The band gap of Mg3Zn2O5 (R-3m) should come to 2.03 eV, within 0.01 eV. The question is which strain along [0001] under uniaxial stress achieves this, and PBE calculations in VASP settle it. The calculations could be run only at -1.5, 0, +1.5 and +3 %.

The search begins at +1.5 %, which gives 2.14 eV. That is too high. A single run does not show which way to go, so a second run follows at -1.5 %. It gives 2.31 eV. By a linear estimate, the target lies near +3.4 %. The next run uses the closest setting, +3 %. It returns 2.04 eV. That counts as a match for 2.03 eV. The search stops after three runs.